In this exercise, the density of states at the Fermi level of 11 crystals of four elements is calculated one candidate at a time, using PBE in CP2K 2026.2, until one comes within 0.030 states/eV per atom of 0.218 states/eV per atom. For each candidate the mean nearest-neighbour distance is known from earlier work, and the values are shown below.

| candidate | mean nearest-neighbour distance (Å) |
|---|---|
| Ta3Ru3SiGe2 (P-6) | 2.52 |
| Sr2TiRuO6 (I4/m) | 2.13 |
| Ta3Ir3SiGe2 (P-6) | 2.52 |
| TiNbPb2O6 (P4/mmm) | 2.16 |
| YAlInP3 (I4mm) | 2.61 |
| GaInCuO4 (R3m) | 2.00 |
| Ba2HfNbO6 (P4/mmm) | 2.25 |
| Ba2TiPbO6 (P4/mmm) | 2.21 |
| NiPtSiGe (Pm) | 2.38 |
| Sr2NbPbO6 (P4/mmm) | 2.24 |
| CoPdSi2Ge2 (R-3m) | 2.40 |

Previous work on crystals of four elements shows that a larger mean nearest-neighbour distance mostly comes with a higher density of states at the Fermi level, which gives us a sensible order in which to try the candidates.

For Ta3Ir3SiGe2, the first candidate, the calculated density of states at the Fermi level is 0.845 states/eV per atom. This is too high, so the next candidate should have a smaller mean nearest-neighbour distance: GaInCuO4, with 2.00 Å. It gives 0.059 states/eV per atom. A linear estimate from the last two results suggests a mean nearest-neighbour distance of about 2.11 Å. Among those left, Sr2TiRuO6 is nearest, with 2.13 Å. Its result is 0.221 states/eV per atom. This crystal meets the requirement, so no further candidates need to be checked.